Tuning the transverse strain of Si5GeN8 (Pm) by strain along [010] under uniaxial stress

Search for the strain along [010] under uniaxial stress that brings the transverse strain of Si5GeN8 (Pm) to −0.20 %, within 0.05 %. The values are calculated with PET-MAD-S 1.6 in UPET. Runs can be made only at -2.4, -1.2, +1.2 and +2.4 %. Settings in between cannot be run.

First run: +2.4 %, giving −0.45 %.

Because a crystal that is stretched in one direction usually shrinks across it and the current value is too low, the next setting to try is +1.2 %. This yields −0.22 %. The result is close enough to the target −0.20 %. No further run is needed.